The target is a mean nearest-neighbour distance of 1.9621 Å for MnCoB2 (Pmn2_1), with a tolerance of 0.0010 Å. We vary the strain along [001] under uniaxial stress and calculate each setting with PBE in VASP. Only the settings -2.4, -1.2, 0, +1.2 and +2.4 % can be computed, and the search is restricted to these values.

We start at 0 % and obtain 1.9683 Å. The result so far is too high, and stretching a crystal usually moves its atoms apart. On that basis the search continues with -2.4 %, which returns 1.9591 Å. A linear estimate from the last two runs puts the target near -1.6 %. We run at -1.2 %, the closest setting available, and get 1.9639 Å. The search ends without a match. The target of 1.9621 Å falls between the results for -2.4 % and -1.2 %, which are neighbours among the available settings, yet both miss it by more than the tolerance. Of the two, -1.2 % comes closest at 1.9639 Å. Interpolating linearly, the target would be reached at about -1.7 %.